# A crystal with a chosen formation energy, picked from crystals of space group Cm that contain carbon

Target: a formation energy of 0.55 eV/atom, within 0.04 eV/atom. Candidates: 12 crystals of space group Cm that contain carbon. Each is calculated in turn with SevenNet-0 in SevenNet.

Earlier calculations give the volume per atom of each candidate:

```json
[
  {"candidate": "W3Mo2C5", "volume per atom (Å³)": 10.53},
  {"candidate": "Si7SnC8", "volume per atom (Å³)": 11.23},
  {"candidate": "Ti3Ta4C7", "volume per atom (Å³)": 10.81},
  {"candidate": "SnGeSiC", "volume per atom (Å³)": 18.42},
  {"candidate": "TiTa5Si3C3", "volume per atom (Å³)": 13.92},
  {"candidate": "NbSiC2", "volume per atom (Å³)": 11.63},
  {"candidate": "Si10GeSn4C", "volume per atom (Å³)": 22.14},
  {"candidate": "TiSiC2", "volume per atom (Å³)": 11.70},
  {"candidate": "Ge3SnPb3C", "volume per atom (Å³)": 28.92},
  {"candidate": "CuAg2C3S3N3", "volume per atom (Å³)": 21.33},
  {"candidate": "ZrTa5Si3C3", "volume per atom (Å³)": 14.38},
  {"candidate": "HfTa5Si3C3", "volume per atom (Å³)": 14.28}
]
```

The choice follows a trend seen in earlier results for crystals of space group Cm that contain carbon. There, a larger volume per atom mostly means a higher formation energy. The first candidate is Si10GeSn4C. Its formation energy is 0.22 eV/atom. The result is below the target. Ge3SnPb3C has a larger volume per atom (28.92 Å³) and is tried next. It gives 0.56 eV/atom. This is the crystal searched for. The search ends.